The question was which strain along [100] under uniaxial stress gave SnPbTeSe (P4/mmm) a density of 6.925 g/cm³, within 0.006 g/cm³. It was answered with calculations using PBE in GPAW 26.7.0. The set of settings at which runs could be made was restricted to -1.5, 0, +1.5 and +3 %.

The first run, at 0 %, gave 7.003 g/cm³. At this point the result was too high. It is known that stretching a crystal usually lowers its density. The search therefore moved to +1.5 %, which gave 6.962 g/cm³. A straight line through the last two runs reached the target at about +2.9 %. The nearest setting available was +3 %, which gave 6.922 g/cm³. This value was accepted as within the tolerance, which ended the search.

For reference, the runs described above are listed below in the order in which they were made.

| strain (%) | density (g/cm³) |
|---|---|
| 0 | 7.003 |
| 1.5 | 6.962 |
| 3 | 6.922 |